**Matching a required bulk modulus within a set of crystals that contain indium**

Let us find, among 9 crystals that contain indium, one whose bulk modulus is 49.4 GPa within 2.0 GPa. We calculate the candidates one by one with PET-OMat-S in UPET.

The table below lists the volume per atom of each candidate, known from earlier calculations.

```
candidate	structure	volume per atom (Å³)
GaIn6SbAs6	R3m	29.713
YGaInAs3	C2/m	23.137
Ga3In3SbAsP4	Pm	25.543
In8CoCuPd2	P422	20.395
Al2Ga3In4BSb10	C2	31.104
MgIn3Pt2	R3m	22.172
NaInTe2	R-3m	31.264
In7As6P	R3m	29.197
ScIn2N3	P-3m1	12.522
```

This trend holds for crystals that contain indium in earlier results: a larger volume per atom mostly comes with a lower bulk modulus. It helps us decide which candidate to try.

1. The first candidate is YGaInAs3. Its bulk modulus comes out as 59.6 GPa.
2. That's above the target. Next is In7As6P, whose volume per atom is larger at 29.197 Å³, and it gives 49.4 GPa.

That meets the target: In7As6P gives 49.4 GPa, close enough to 49.4 GPa. The search took two runs.